# Finding the biaxial strain in the (0001) plane that gives ZrSiC2 (P6_3mc) the in-plane stress we want

Here is how I looked for the biaxial strain in the (0001) plane that brings the in-plane stress of ZrSiC2 (P6_3mc) to −7.6 GPa, within 0.7 GPa. All runs used PET-OMAD-S+D3(BJ) in UPET. Keep in mind that the calculations can only be done at -2.4, -1.2, +1.2 and +2.4 %.

The first run, at +2.4 %, gave 6.9 GPa.

With the current value too high, and given that more stretching needs more tensile stress, the sensible next step was +1.2 %. It produced 3.5 GPa.

A straight line through the last two runs reaches the target at about −2.7 %. The nearest setting available is −2.4 %, which gave −7.5 GPa.

That was close enough, so the search ended after three runs.